Calculations with SevenNet-0 in SevenNet 0.13.0 were made for one candidate after another, to find among 11 crystals of space group Pmm2 one with a mean nearest-neighbour distance of 1.883 Å within 0.030 Å. For all candidates, the mean atomic mass had been known in advance:

```
candidate    mean atomic mass (u)
Zn8Te3Se3S2                 75.43
CsLaAl2Ge2                  78.51
Ti2TaNbN4                   53.20
In2CuAg5                   104.07
TaNbO5                      50.55
TaNb3N4                     64.46
PdPtTeSe                   127.02
MnNi2Pt                     91.85
Fe2Co2Ni3Pt                 75.09
In4Ni6AuPd                  92.90
WMo3C4                      64.97
```

Since earlier results for crystals of space group Pmm2 had mostly paired a higher mean atomic mass with a larger mean nearest-neighbour distance, this relation was used to pick the next candidate.

1. The first candidate, Ti2TaNbN4, gave a mean nearest-neighbour distance of 2.155 Å.
2. Since the value was above the target, the search moved to a lower mean atomic mass with TaNbO5, at 50.55 u, which gave 1.897 Å.

This crystal was the one sought, and no further candidates were examined.